The aim of this part of the work was to locate the share of Ag replaced by Cu for which the transverse speed of sound of Ag (fcc) equals 2.44 km/s within a tolerance of 0.02 km/s. The calculations were carried out with PBEsol in the unnamed plane-wave code. Since runs are possible only at 0, 25, 62.5 and 100 %, the answer is restricted to these values.

The first calculation, at 25 %, gives 2.04 km/s. The result lies below the target. Because one run alone does not indicate the direction of change, we carried out a second calculation at 62.5 %, which yields 2.18 km/s. The direction of the last step was correct, but its size was insufficient. A run further along, at 100 %, gives 2.44 km/s. The calculation at 100 % gives 2.44 km/s, which satisfies the target of 2.44 km/s. In total, three runs were needed.

For completeness, every run discussed in this section is collected in the following table, arranged in the order in which it was carried out.

```
share replaced (%),transverse speed of sound (km/s)
25,2.04
62.5,2.18
100,2.44
```